### Finding the strain along [11-20] under uniaxial stress that gives SiGe (P-6m2) a prescribed volume per atom

The question to be answered is at which strain along [11-20] under uniaxial stress the volume per atom of SiGe (P-6m2) reaches 21.38 Å³, within 0.02 Å³. It is answered by calculations with Tersoff in LAMMPS. Only a limited set of settings is available for the calculations, namely -1.6, -0.8, 0, +0.8 and +1.6 %.

First, the calculation is carried out at 0 %. The result is 21.28 Å³.

It is known that stretching a crystal usually gives it more volume. With the current value too low, the setting is therefore moved to +0.8 %, and 21.37 Å³ is obtained.

Since this lies within the tolerance, no further run is needed.